We look among 10 crystals of two elements for a band gap of 8.67 eV, within 0.09 eV. The band gap is computed for a single candidate at a time, using HSE06 in VASP. These calculations start from structures that were already relaxed with PBEsol. Here are the candidates with their mean atomic mass, which is already known.

| candidate | structure | mean atomic mass (u) |
|---|---|---|
| BeO | zinc blende | 12.5 |
| Cu2Se | R-3m | 68.7 |
| TbSe | rock salt | 119.0 |
| CdS | P6_3mc | 72.2 |
| GdZn | CsCl type | 111.3 |
| BAs | zinc blende | 42.9 |
| YN | rock salt | 51.5 |
| YCo2 | cubic Laves | 68.9 |
| YNi2 | cubic Laves | 68.8 |
| In2Sn | antifluorite | 116.1 |

Among crystals of two elements, a higher mean atomic mass mostly goes with a smaller band gap, according to earlier results. The search uses this to pick the next candidate. We start with CdS. The result is 2.24 eV. To bring the value up, we need a lower mean atomic mass. BeO has 12.5 u and gives 8.66 eV. That is close enough to 8.67 eV. The search among the crystals ends here.